### Setting the lattice parameter a of VPb2BiO6 (P4/mmm) by adjusting the pressure

At what pressure does VPb2BiO6 (P4/mmm) get a lattice parameter a of 4.1024 Å, within 0.0060 Å? Calculations with SevenNet-0 in SevenNet answer that. As for the grid, it covers 0, 3, 6 and 12 GPa and nothing in between, since no other settings could be run.

Starting at 0 GPa, the result is 4.2152 Å. Here the physics helps: pressure usually shortens the lattice parameters. With the current value too high, the search moves to 3 GPa, giving 4.1820 Å. Based on a straight line through the previous two runs, about 10.2 GPa should do it. Running at 12 GPa, the nearest option, gives 4.0988 Å. That is within tolerance of the target, so the search stops here.